Which of 9 crystals that contain carbon has a density of 5.385 g/cm³, within 0.200 g/cm³? Candidates are calculated one at a time, using PET-MAD-S 1.6 in UPET.

The table below gives the known mean atomic mass of each candidate.

| candidate | structure | mean atomic mass (u) |
|---|---|---|
| HfNb7C2N6 | Pmm2 | 59 |
| Ta2Nb3CN4 | I4/mmm | 71 |
| Ti3InC | Pm-3m | 54 |
| LaB2C2 | P4/mbm | 37 |
| BaMgC4 | Cmmm | 35 |
| Si4GeC3 | Cm | 28 |
| GeSnPbC | R3m | 103 |
| GePb3C2 | P3m1 | 120 |
| ZrV3C4 | R-3m | 37 |

The choice is guided by earlier results for crystals that contain carbon. There, a higher mean atomic mass usually means a higher density.

The search starts with Si4GeC3. The result is 3.664 g/cm³.

That is too low. The next candidate has a higher mean atomic mass: Ti3InC, at 54 u. It gives 5.943 g/cm³.

Too high. LaB2C2, with a lower mean atomic mass of 37 u, comes next. It yields 5.275 g/cm³.

This crystal fits the requirement. No further candidates are needed.